The task: find the biaxial strain in the (001) plane at which SiGeO4 (P2_1) has a strain normal to the plane of 0.13 %, to within 0.03 %. Each run is a PBE calculation in VASP 6.6.1. Only the settings -1.5, -0.75, +0.75 and +1.5 % are available for runs.

The first run, at −1.5 %, gives 0.28 %.

The value is too high. Since a crystal that is stretched in a plane usually gets thinner across it, the next setting to try is +0.75 %, which gives −0.10 %.

A linear estimate from the last two runs points to about −0.61 %, so we run at −0.75 %, the closest setting, and get 0.14 %.

This is within the tolerance, so the search stops here.